## Tuning the mean nearest-neighbour distance of Si5SnC6 (C2) by pressure

The task is to locate the pressure at which Si5SnC6 (C2) reaches a mean nearest-neighbour distance of 1.8711 Å, with a tolerance of 0.0020 Å. Calculations were done with LDA in VASP. Only the following settings can be checked: 0, 5, 10, 15 and 20 GPa.

The first run, at 0 GPa, gives 1.8965 Å. So far the value is too high, and pressure usually brings the atoms closer together. On that basis 5 GPa is next. Outcome: 1.8825 Å. From the last two points, a linear estimate places the target at about 9.1 GPa. The run at 10 GPa, the closest setting, returns 1.8698 Å. That is within tolerance of the target, so the search stops here.